# Finding the strain along [001] under uniaxial stress at which LaMg (CsCl type) reaches a set mean nearest-neighbour distance

Target: a mean nearest-neighbour distance of 3.3415 Å for LaMg (CsCl type), with a tolerance of 0.0004 Å. The setting to vary is the strain along [001] under uniaxial stress, and the calculations use LDA in VASP. Only the settings -2, -1, 0, +1 and +2 % are available, so the search is limited to these values.

The first run, at 0 %, gives 3.3435 Å.

The value so far is too high. Since stretching a crystal usually moves its atoms apart, we move to -1 %, which gives 3.3414 Å.

The value lies within the tolerance of the target, so no further runs are needed.

Interpolated between the results, the setting for exactly 3.3415 Å is about -0.95 %.